## A search over the share of S replaced by Se for a given refractive index of In2S3 (Cc)

Using r2SCAN in the unnamed code, we searched for the share of S replaced by Se at which the refractive index of In2S3 (Cc) equalled 2.57 within 0.01. Calculations were limited to the settings 33.3, 66.7, 83.3 and 100 %.

We began at 66.7 % and obtained 2.49. The value was too low. Since one run could not tell us the direction, we tried 33.3 % next and obtained 2.41.

That step moved away from the target, so we turned to 83.3 %, on the other side, and obtained 2.54. From the last two runs, a linear estimate put the target at about 95 %. The nearest setting we could use was 100 %. It gave 2.57. This met the target: at 100 % the result was 2.57.